## Screening of crystals that contain rhodium for a set density of states near the Fermi level

This search looks among 9 crystals that contain rhodium for a density of states near the Fermi level of 0.4 states/eV per atom, within 0.1 states/eV per atom, calculating one candidate at a time with WC in FLEUR. Structures used here come from an earlier relaxation with PBEsol. The mean atomic mass of each candidate is already known and is listed below.

| candidate | structure | mean atomic mass (u) |
|---|---|---|
| Co4Rh | R-3m | 67.73 |
| Sc3RhC4 | Immm | 35.73 |
| CdRhGe3 | I4mm | 86.64 |
| Al3CoNiRh | P3m1 | 50.25 |
| TiInRh2 | Heusler | 92.13 |
| Co2Rh | P-3m1 | 73.59 |
| SrRh2 | cubic Laves | 97.81 |
| NiRh2Sn | Heusler | 95.81 |
| Co2RhIr | Cm | 103.25 |

For crystals that contain rhodium, earlier results indicate that the density of states near the Fermi level is mostly higher where the mean atomic mass is higher, which informs the choice of candidate.

1. Starting with NiRh2Sn, the density of states near the Fermi level comes out as 1.3 states/eV per atom.
2. Sc3RhC4 follows, as its mean atomic mass of 35.73 u is lower and the last result was too high. The result is 0.3 states/eV per atom.

The search is complete, since this crystal's result is within the tolerance.